At which share of Hg replaced by Mg does the lattice parameter a of Hg2GeSe4 (I-4) reach 8.2458 Å, within 0.0020 Å? This is answered by calculations with PET-OMat-S in UPET 0.3.1. Only the settings 0, 25, 50, 75 and 100 % can be computed.

Starting at 50 %, the calculation gives 8.2320 Å. With the value below the target and no trend yet known, the next run is at 0 %. It yields 8.2448 Å. This meets the target of 8.2458 Å within the tolerance. The search is complete.